The aim is to find the biaxial strain in the (110) plane at which TiPtGe (half-Heusler) has a density of 10.18 g/cm³, within 0.03 g/cm³. Method: PBEsol in SIESTA 5.4.2. Calculations can be done at -3, -1.5, 0, +1.5 and +3 % and at no other setting.

A run at 0 % yields 10.03 g/cm³. The value so far is too low. Since stretching a crystal usually lowers its density, the next setting is −1.5 %. It gives 10.20 g/cm³. Close enough to the target. Search finished after two runs. Between the runs, the target of 10.18 g/cm³ lies at about −1.32 %.